Choosing among crystals that contain nickel to match a set shear modulus

The aim is to find a crystal among 10 crystals that contain nickel whose shear modulus is 49.16 GPa, accurate to 3.00 GPa. Candidates are run one at a time with vdW-DF-C09 in SIESTA.

The table below lists the volume per atom for each candidate, taken from earlier calculations.

| candidate | volume per atom (Å³) |
|---|---|
| YHfNi4 (F-43m) | 13.9 |
| NiAuBi2 (P-3m1) | 22.4 |
| FeNi3 (Cu3Au type) | 10.6 |
| NiRuBi2 (P-3m1) | 20.2 |
| Ni2CN (P4/mmm) | 8.3 |
| FeNiPd2 (P2/m) | 13.0 |
| NiPdTe4 (P2/m) | 23.5 |
| Ni3Si (Cu3Au type) | 10.4 |
| ZnNiBi2 (P-3m1) | 21.5 |
| Ni3Pt (Cu3Au type) | 11.7 |

Among crystals that contain nickel, a larger volume per atom has mostly gone with a lower shear modulus in earlier results. We use this to choose the next candidate. Starting with Ni3Pt, the result is 105.41 GPa. This is above the target, so we move to a crystal with a larger volume per atom, namely NiAuBi2 (22.4 Å³), which gives 27.01 GPa. The linear estimate from the last two results is a volume per atom of about 19.4 Å³. The closest remaining candidate is NiRuBi2, at 20.2 Å³, which gives 42.77 GPa. Too low, then, so we look for a smaller volume per atom and pick YHfNi4 (13.9 Å³). The result is 75.58 GPa. We have stopped the search here. The closest value we found was 42.77 GPa, for NiRuBi2, whereas the results to date and the guiding rule put the volume per atom of the wanted crystal between 13.9 Å³ and 20.2 Å³. None of the candidates not yet tried lies within that window.